Calculations with PBEsol in VASP 6.6.1 are run on 9 crystals of four elements in turn. The aim is an effective hole mass of 1.608 mₑ. The tolerance is 0.070 mₑ. Earlier calculations give the minimum direct gap for every candidate. They are listed below.

| candidate | minimum direct gap (eV) |
|---|---|
| AlGaTlP3 (P3m1) | 0.508 |
| Sr3ZrTiO7 (I4mm) | 2.095 |
| Ir2SbAsS2 (P2_1) | 1.519 |
| BaSc2ZrO6 (R32) | 3.026 |
| Zn3Cd3Te5Se (Cm) | 0.309 |
| LuNbSi2O8 (I-4m2) | 2.991 |
| YScGa2N4 (I-4) | 2.685 |
| ZnPbSb4O12 (P-31m) | 2.179 |
| Mg2ZnHgSe4 (Cm) | 0.926 |

The choice of candidates is guided by earlier results for crystals of four elements. In these, the effective hole mass is mostly larger when the minimum direct gap is larger. ZnPbSb4O12 is calculated first. It gives 1.401 mₑ. The value falls short of the target. A crystal with a larger minimum direct gap is chosen next: LuNbSi2O8, at 2.991 eV. It gives 2.332 mₑ. The value exceeds the target. A crystal with a smaller minimum direct gap is chosen next: YScGa2N4, at 2.685 eV. It gives 1.916 mₑ. The interval for the wanted minimum direct gap is now bounded by 2.179 eV and 2.685 eV. This interval follows from the results so far and the search rule. No untried candidate lies inside it, so the search ends here. In total, three runs were made. The nearest value came from ZnPbSb4O12, at 1.401 mₑ.